Which of 11 crystals of space group I-4 has a formation energy of -3.173 eV/atom, within 0.100 eV/atom? The formation energy is calculated with PBEsol in VASP 6.6.1, one candidate at a time. The following table gives each candidate with its volume per atom, taken from earlier calculations.

| candidate | volume per atom (Å³) |
|---|---|
| Li2LuYF8 | 11.6 |
| AlIn4SbAs4 | 28.2 |
| ZnAlGaSiAs4 | 22.1 |
| CuAgHgSiSe4 | 23.6 |
| Al2HgS4 | 22.1 |
| LaScTa2O8 | 12.2 |
| CuAgHgSiS4 | 20.2 |
| CuAgHgSiTe4 | 28.9 |
| Mg2SiPbP4 | 23.4 |
| LiSiBS4 | 18.0 |
| MgHgSn2As4 | 27.9 |

Since earlier results for crystals of space group I-4 mostly pair a larger volume per atom with a higher formation energy, the candidates are chosen accordingly.

For the first candidate, Li2LuYF8, the formation energy comes out as -3.762 eV/atom.

Being below the target, this calls for a larger volume per atom. LaScTa2O8, at 12.2 Å³, gives -3.219 eV/atom.

This meets the target: LaScTa2O8, at -3.219 eV/atom.